## Steering the density of WS2 (P6_3/mmc) with the biaxial strain in the (0001) plane

At what biaxial strain in the (0001) plane does the density of WS2 (P6_3/mmc) reach 7.734 g/cm³, within 0.020 g/cm³? Calculations with PBE+D3(BJ) in VASP answer the question. Runs were possible at a fixed set of values, namely 0, +1.2, +2.4 and +3.6 %.

A first run at +3.6 % returns 7.426 g/cm³. The result is too low. Basic physics says that stretching a crystal usually lowers its density. This makes +2.4 % the sensible next setting. It returns 7.574 g/cm³.

A straight line through the last two runs reaches the target at about +1.1 %. The nearest available setting is +1.2 %, which gives 7.726 g/cm³. This result is close enough to the target of 7.734 g/cm³. The search is over after three runs.